Task: find which of 8 crystals of space group Pm-3 that contain molybdenum has a density of states near the Fermi level of 0.481 states/eV per atom, within 0.002 states/eV per atom. Density of states near the Fermi level calculated one candidate at a time with r2SCAN in VASP 6.6.1. Structures relaxed beforehand with PBE.

Mean atomic mass of each candidate, already known:

| candidate | mean atomic mass (u) |
|---|---|
| GaMo6Bi | 106.8 |
| Mo6SiAs | 84.8 |
| AlMo6Si | 78.8 |
| CoIrMo6 | 103.4 |
| GaMo6P | 84.5 |
| AlInMo6 | 89.7 |
| GaMo6Sb | 95.9 |
| GaMo6As | 90.0 |

Earlier results for crystals of space group Pm-3 that contain molybdenum show that a higher mean atomic mass mostly goes with a higher density of states near the Fermi level. This guides the choice of candidates here.

Began with Mo6SiAs, which gives 0.473 states/eV per atom. To bring the result up, AlInMo6 is calculated next, with a higher mean atomic mass of 89.7 u. It gives 0.482 states/eV per atom. This is the crystal sought. Search closed.